The aim is to find the biaxial strain in the (001) plane at which Mg4SiSnO8 (F-43m) has a density of 4.19 g/cm³, within 0.01 g/cm³. The density is calculated with PBE in VASP. The available settings are limited to -1.5, 0, +1.5 and +3 %.

We start at 0 %, which gives 4.12 g/cm³. The value so far is too low. Since stretching a crystal usually lowers its density, the next setting is -1.5 %, which gives 4.18 g/cm³. With this result inside the tolerance, the search is complete after two runs.